**Target Fermi velocity within a set of crystals that contain tungsten**

This report tracks a search among 9 crystals that contain tungsten for a Fermi velocity of 6.006 ×10⁵ m/s within 0.100 ×10⁵ m/s, using PBEsol in VASP, one candidate per run. Before these calculations, all structures had been relaxed with LDA.

For guidance, the table gives the mean atomic mass of every candidate, already known.

```
candidate     mean atomic mass (u)
AlW (Cmme)                   105.4
TaW3 (Fm-3m)                 183.1
AgW (Cmme)                   145.9
TaW (Cmmm)                   182.4
IrW (P4/nmm)                 188.0
ReW2 (Fmmm)                  184.6
PtW (P4/nmm)                 189.5
ZrWSiN (R3m)                  79.3
TiWCN (P3m1)                  64.4
```

Earlier results show that for crystals that contain tungsten the mean atomic mass and the Fermi velocity mostly rise together: a higher mean atomic mass, a higher Fermi velocity. The choice follows this rule. We start with TiWCN. Its Fermi velocity comes out as 2.387 ×10⁵ m/s. The value falls short, so we choose a higher mean atomic mass. TaW, with 182.4 u, gives 6.961 ×10⁵ m/s. The last two results, joined by a straight line, point to a mean atomic mass near 157.8 u. Among those left, AgW at 145.9 u is closest, and it gives 6.012 ×10⁵ m/s. With the target, 6.006 ×10⁵ m/s, met, this is the crystal sought. The search ends after three runs.